# Energy of the first bright exciton across crystals that contain fluorine: a search for a target value

Which of 11 crystals that contain fluorine has an energy of the first bright exciton of 5.680 eV, within 0.100 eV? We calculate the energy of the first bright exciton candidate by candidate with HSE06+BSE in VASP 6.6.1. We take the crystal structures as relaxed with r2SCAN and do not relax them again.

The table below lists the refractive index at 589 nm with excitons of each candidate from earlier calculations.

```
candidate         structure  refractive index at 589 nm, with excitons
BaF2                  P-62m                                       1.66
RbZnF3     cubic perovskite                                       1.55
Ca4ClF7                  Pm                                       1.60
TiZnF6                  R-3                                       1.70
KZnF3      cubic perovskite                                       1.51
Ca4Cl5F3                 Pm                                       1.81
CaPbF4               P4/mmm                                       1.82
ZrZnF6                  R-3                                       1.57
Ca3PbF8               Pm-3m                                       1.68
HfZnF6                  R-3                                       1.55
CaF2                  P-62m                                       1.62
```

Among crystals that contain fluorine, a higher refractive index at 589 nm with excitons has mostly gone together with a lower energy of the first bright exciton in earlier results, and the search makes use of this.

The search opens with Ca4ClF7. Its energy of the first bright exciton is 6.423 eV. To lower the result, we pick BaF2, whose refractive index at 589 nm with excitons is higher at 1.66. The calculation gives 7.265 eV. With BaF2 we move away from the target despite its refractive index at 589 nm with excitons. We keep searching. To lower the result, we pick CaPbF4, whose refractive index at 589 nm with excitons is higher at 1.82. The calculation gives 4.913 eV. To raise the result, we pick TiZnF6, whose refractive index at 589 nm with excitons is lower at 1.70. The calculation gives 4.674 eV. The result for TiZnF6 moves away from the target, against the rule of thumb. The refractive index at 589 nm with excitons is not all that counts. We continue the search. Since the result is too low, we go to a lower refractive index at 589 nm with excitons: Ca3PbF8, at 1.68, gives 5.643 eV. With its value inside the tolerance around the target of 5.680 eV, this crystal completes the search after five runs.